# Adjusting shear strain between [001] and [100] to set the mean nearest-neighbour distance of GeO2 (rutile)

The aim was a mean nearest-neighbour distance of 1.854 Å for GeO2 (rutile), with a tolerance of 0.001 Å, reached by varying the shear strain between [001] and [100]. All runs were done in the unnamed code at the HSE06 level. Runs were available for 0, +1.8, +3.6 and +5.4 %, and only for these.

The search began at 0 %, which gave 1.872 Å. With the first run at the end of the range and its value too high, only one direction was left to search. The run at +3.6 % followed and returned 1.854 Å. The search ended here, since the result was within the tolerance.